At what thickness of a film with (11-20) faces does the mean nearest-neighbour distance of TaNbAl2Fe4 (R-3m) reach 2.4964 Å within 0.0010 Å? Runs with MACE-MPA-0 in MACE 0.3.16 settle this. Calculations are available only at 4.2, 6.3, 8.4 and 10.4 Å, so the answer must be chosen from these settings.

Starting at 6.3 Å gives 2.5066 Å. This is too high, and one run does not show which way to go, so a second run follows at 8.4 Å. It gives 2.5134 Å. The last step went the wrong way, so the next run is on the other side, at 4.2 Å. It gives 2.4968 Å. The result is within the tolerance, which ends the search after three runs.